Selection by band gap among crystals of space group Fd-3m

Which of 11 crystals of space group Fd-3m has a band gap of 3.41 eV, within 0.20 eV? The band gap is calculated with PBEsol in the unnamed code, one candidate at a time.

Earlier calculations give the following values of mean nearest-neighbour distance for the candidates:

```json
[
  {"candidate": "TiTe2", "mean nearest-neighbour distance (Å)": 2.7481},
  {"candidate": "Y2Zr2O7", "mean nearest-neighbour distance (Å)": 2.1246},
  {"candidate": "LiAl", "mean nearest-neighbour distance (Å)": 2.7365},
  {"candidate": "PbS2", "mean nearest-neighbour distance (Å)": 2.6746},
  {"candidate": "Hf2Sb2O7", "mean nearest-neighbour distance (Å)": 2.1269},
  {"candidate": "Ge3N4", "mean nearest-neighbour distance (Å)": 1.9252},
  {"candidate": "LiInTe2", "mean nearest-neighbour distance (Å)": 2.9666},
  {"candidate": "Sc2Zr2O7", "mean nearest-neighbour distance (Å)": 2.0971},
  {"candidate": "La2Zr2O7", "mean nearest-neighbour distance (Å)": 2.1585},
  {"candidate": "TiO2", "mean nearest-neighbour distance (Å)": 1.8043},
  {"candidate": "SiO2", "mean nearest-neighbour distance (Å)": 1.6086}
]
```

The choice is guided by earlier results for crystals of space group Fd-3m: where the mean nearest-neighbour distance is larger, the band gap is mostly smaller. SiO2 comes first and gives 5.49 eV. This is too high, so a crystal with a larger mean nearest-neighbour distance comes next: Y2Zr2O7, with 2.1246 Å. It gives 2.76 eV. The last two results, joined by a straight line, reach the target at a mean nearest-neighbour distance of about 2.0017 Å. Of the remaining crystals, Ge3N4 with 1.9252 Å is closest. It gives 2.12 eV. Ge3N4 moved the result away from the target, so the mean nearest-neighbour distance is not the only factor. The search continues. To bring the value up, TiO2 with a smaller mean nearest-neighbour distance (1.8043 Å) is calculated next: 3.33 eV. The value falls inside the tolerance, so the search stops with this crystal.